Suppose a maximum zone-centre phonon frequency without LO shift of 632.58 cm⁻¹ is required, within 20.00 cm⁻¹. Which of 10 crystals of four elements provides it? We calculate candidates one at a time, using VASP 6.6.1 with PBEsol. From earlier calculations we already have the bulk modulus for every candidate:

| candidate | structure | bulk modulus (GPa) |
|---|---|---|
| GaAuAsP | P3m1 | 80.8 |
| LuSc2InN4 | P2/m | 195.9 |
| Sc2Al3InN6 | P-3m1 | 226.7 |
| Cd5TeSe2S2 | I-4m2 | 52.7 |
| ZrHfPb2O6 | P4/mmm | 175.7 |
| HfCdAs2O8 | I-4m2 | 160.0 |
| KNi2Sb2P2 | Immm | 71.0 |
| AlCd2AgSe4 | I-42m | 56.6 |
| GaAu2BiO4 | P-3m1 | 117.6 |
| BaNa2IN | P4/mmm | 31.8 |

Since earlier results for crystals of four elements show that a higher bulk modulus mostly comes with a higher maximum zone-centre phonon frequency without LO shift, the bulk modulus serves as a guide.

1. For HfCdAs2O8, the first candidate, the result is 873.65 cm⁻¹.
2. Too high, then. Next is GaAuAsP, whose bulk modulus of 80.8 GPa is lower, and it yields 334.48 cm⁻¹.
3. Drawing a straight line through the last two points suggests a bulk modulus of roughly 124.6 GPa. We take GaAu2BiO4, with 117.6 GPa, and obtain 644.22 cm⁻¹.

This is the crystal we were looking for, so the search ends.